Which of 9 crystals of space group P-6m2 has a minimum optical phonon frequency of 106.46 cm⁻¹ within 3.00 cm⁻¹? Candidates are calculated one at a time with PET-OMat-S in UPET. Bulk modulus for each candidate, from earlier calculations:

```json
[
  {"candidate": "TaNi6Si4", "bulk modulus (GPa)": 194},
  {"candidate": "TaNb3N4", "bulk modulus (GPa)": 331},
  {"candidate": "Rb6AsP", "bulk modulus (GPa)": 11},
  {"candidate": "ZrHf3", "bulk modulus (GPa)": 102},
  {"candidate": "ZrTa4N5", "bulk modulus (GPa)": 308},
  {"candidate": "NbWB4", "bulk modulus (GPa)": 290},
  {"candidate": "TiW2CN2", "bulk modulus (GPa)": 332},
  {"candidate": "AlGaIn2O6", "bulk modulus (GPa)": 174},
  {"candidate": "Co3Au3Sn2", "bulk modulus (GPa)": 110}
]
```

Earlier results for crystals of space group P-6m2 show that a higher bulk modulus mostly goes with a higher minimum optical phonon frequency. This guides the choice among crystals of space group P-6m2.

Starting with TiW2CN2, the calculated minimum optical phonon frequency is 139.94 cm⁻¹.

Since the value exceeds the target, TaNi6Si4 is chosen next for its lower bulk modulus of 194 GPa. Result: 105.23 cm⁻¹.

This crystal is the one sought. The search is complete.